# Reaching a target minimum direct gap in SrCaPCl (P4/mmm) by varying the thickness of a film with (110) faces

The question addressed by these PBE calculations in FLEUR is at which thickness of a film with (110) faces the minimum direct gap of SrCaPCl (P4/mmm) equals 0.868 eV, within a tolerance of 0.030 eV. All crystals were first relaxed with r2SCAN, and the calculations were then performed on the relaxed structures. Only the settings 6.1, 9.1, 12.1 and 15.2 Å were available for the runs.

Starting from 15.2 Å, the first result is 0.673 eV. The opening run sat at one end of the available settings, and the value it produced was too low. The remaining candidates all lie on one side, so 12.1 Å comes next. Its result is 0.775 eV. The last step brought the value closer but not far enough, so 6.1 Å is tried next, with a result of 1.214 eV. As the target lies between the results for 6.1 Å and 12.1 Å, we choose 9.1 Å, in between, and obtain 0.881 eV. This meets the target of 0.868 eV within the tolerance, so the search stops after four runs.

Each run mentioned above appears in the table that follows, in the order in which it was performed.

| thickness (Å) | minimum direct gap (eV) |
|---|---|
| 15.2 | 0.673 |
| 12.1 | 0.775 |
| 6.1 | 1.214 |
| 9.1 | 0.881 |